This memo describes a search for the biaxial strain in the (0001) plane at which ScAuGe (P6_3mc) has a density of 9.69 g/cm³, within 0.01 g/cm³. Each run is a calculation with PBEsol in the unnamed plane-wave code. The available settings are limited to -1, -0.5, 0, +0.5 and +1 %, and no runs are possible between or beyond them.

A first run at 0 % gives 9.57 g/cm³.

So far the result is too low. It is known that stretching a crystal usually lowers its density, and this points to −0.5 % as the next setting. That run gives 9.63 g/cm³.

A straight line through the last two runs reaches the target at about −1.00 %. The nearest available setting is −1 %, which gives 9.69 g/cm³.

That result is close enough to 9.69 g/cm³, and the search stops.

All of the runs described above appear in the table below, listed in order of execution.

```
strain (%),density (g/cm³)
0,9.57
-0.5,9.63
-1,9.69
```